We looked for the strain along [110] under uniaxial stress at which the uniaxial stress of GaSe (I4/mcm) comes to −0.6 GPa, allowing a tolerance of 0.1 GPa. Each run used r2SCAN in GPAW. Calculations are available only at the following settings: -2.4, -1.2, +1.2 and +2.4 %.

Starting from +1.2 %, the first result is 0.5 GPa. The value so far is too high. Since more stretching needs more tensile stress, the next setting to try is −2.4 %, which gives −1.2 GPa. From the last two runs, a linear estimate places the target at about −1.1 %. At −1.2 %, the closest available setting, the result is −0.6 GPa. This is within the tolerance of the target, so the search stops here after three runs.